This page records a search among 11 films that contain gallium for an ionisation energy of 5.65 eV, within 0.06 eV. Each candidate is calculated in turn with LDA in VASP.

The band gap of each candidate, known from earlier calculations, is listed in the table below.

| candidate | crystal structure | film | band gap (eV) |
|---|---|---|---|
| Al2Ga3P5(010) | Cm | 3.8 Å | 1.9 |
| La2AlGaO6(11-20) | R-3 | 5.4 Å | 3.3 |
| Ga2O3(001) | C2/m | 11.2 Å | 1.3 |
| GaInN2(11-20) | – | 8 Å, In at the surface | 0.8 |
| Ga2Te3(010) | Cc | 14.2 Å | 0.4 |
| ScGaN2(11-20) | R-3m | 9.3 Å | 1.1 |
| LiGaO2(11-20) | R-3m | 5.8 Å | 2.5 |
| Al2Ga2InP5(100) | Imm2 | 7.8 Å | 1.0 |
| AlGa4P5(11-20) | R3m | 5.7 Å | 0.3 |
| Ga2SbAs(110) | – | 9 Å, As at the surface | 0.6 |
| Ga2InSbAs2(11-20) | P3m1 | 8.4 Å | 0.8 |

Earlier results for films that contain gallium show that those with a larger band gap mostly have a higher ionisation energy. This was used to guide the choice of candidates.

1. For Al2Ga3P5(010), the first candidate, an ionisation energy of 5.90 eV is calculated.
2. Since the value is too high, a smaller band gap is looked for. Ga2O3(001) (1.3 eV) is chosen and gives 7.08 eV.
3. The result for Ga2O3(001) moved away from the target, against the rule of thumb, so the band gap is not all that counts. The search is continued. With the result above the target, AlGa4P5(11-20) is calculated next, as its band gap of 0.3 eV is smaller. This yields 5.61 eV.

With this, the sought crystal is found, and no further candidates were calculated.